**Finding the strain along [001] under uniaxial stress that gives MnNi (P4/mmm) the right mean nearest-neighbour distance**

This search looks for the strain along [001] under uniaxial stress that brings the mean nearest-neighbour distance of MnNi (P4/mmm) to 2.4895 Å, to within 0.0009 Å, using PBEsol in Quantum ESPRESSO 7.5. Because runs can only be performed at -1.5, -0.75, 0, +0.75 and +1.5 %, the question comes down to choosing among these settings.

The first run, at +1.5 %, gives 2.4650 Å. Since the opening run was already at an extreme setting and fell short, the search could only move in one direction from there. It turned next to 0 %, which yields 2.4783 Å. Fitting a straight line to the last two points puts the target near −1.26 %. At −1.5 %, the nearest setting available, the result is 2.4911 Å. With the target caught between −1.5 % and 0 %, a run at −0.75 % is the natural next step. It yields 2.4866 Å. Settings −1.5 % and −0.75 % sit next to each other in the available range, and the target of 2.4895 Å falls between their results. Neither is close enough to count, however. The best that can be offered is −1.5 %, which gives 2.4911 Å, together with a linear estimate of about −1.23 % for where the target would be reached.